At which pressure does the density of Nb3Si (Pm-3n) come to 8.03 g/cm³, within 0.02 g/cm³? This is determined here with PET-OMAD-S calculations carried out in UPET 0.3.1. Runs can be carried out only at 0, 2, 4, 6 and 8 GPa, so the answer has to be found among these settings.

The initial run is made at 0 GPa and gives 7.85 g/cm³. Pressure raises the density, as is known from physics. With the current value too low, this fixes the side on which the next setting lies, and 2 GPa was therefore run. Its result was 7.95 g/cm³. A straight line through the last two results reaches the target at about 3.6 GPa. The nearest available setting is 4 GPa, which gives 8.04 g/cm³. This is close enough to the target to end the search, which took three runs in total.

All runs described in this section appear in the following table, listed in the sequence in which they were made.

```json
[
  {"pressure (GPa)": 0, "density (g/cm³)": 7.85},
  {"pressure (GPa)": 2, "density (g/cm³)": 7.95},
  {"pressure (GPa)": 4, "density (g/cm³)": 8.04}
]
```